A target longitudinal speed of sound among crystals of space group P-4m2 that contain molybdenum

Which of 11 crystals of space group P-4m2 that contain molybdenum has a longitudinal speed of sound of 4.99 km/s, within 0.09 km/s? We calculate the longitudinal speed of sound for one candidate at a time with PET-OMat-S in UPET 0.3.1.

The mean atomic mass needs no new calculation. The values for all candidates are these:

```
candidate,mean atomic mass (u)
TiV3Mo8,80.69
TiPt2Mo5,114.72
Pt2WMo5,131.72
Li12ReMoN8,21.70
Hf3TiMo8,112.58
Li12MoTeN8,19.04
NbPt2Mo5,120.35
TaPt2Mo5,131.36
Hf2TiVMo8,101.95
Li12WMoN8,21.60
Li12CrMoN8,15.60
```

To choose the next candidate, we rely on a trend seen in earlier results for crystals of space group P-4m2 that contain molybdenum: a higher mean atomic mass mostly comes with a lower longitudinal speed of sound.

Hf2TiVMo8 goes first, with a longitudinal speed of sound of 5.31 km/s. The result is above the target, so we pick a crystal with a higher mean atomic mass. TiPt2Mo5, at 114.72 u, gives 5.20 km/s. To bring the result down, we choose NbPt2Mo5, whose mean atomic mass is higher at 120.35 u. The calculation gives 5.21 km/s. The rule of thumb fails for NbPt2Mo5, whose result lies further from the target. So the mean atomic mass is not all that counts. We continue. To bring the result down, we choose TaPt2Mo5, whose mean atomic mass is higher at 131.36 u. The calculation gives 4.99 km/s. So this is the crystal in question, and no further candidates need to be checked.